I wanted to find the share of Te replaced by S at which the longitudinal speed of sound of CdTe (zinc blende) reaches 3.278 km/s, within 0.050 km/s, using PBE calculations in VASP 6.6.1. Only the settings 0, 25, 50, 75 and 100 % are open to me for calculations.

I started at 100 % and obtained 4.096 km/s. Because the first result was too high at the extreme setting, only one side of the range is left to search. I took 75 % next and obtained 3.748 km/s. A straight line through the last two runs reaches the target at about 41 %. The nearest available setting is 50 %, which gave 3.473 km/s. From a straight line through the last two runs I expected the target near 32 %. The run at 25 %, the nearest setting, gave 3.260 km/s. The result lies within the tolerance of the target, so no further runs are needed.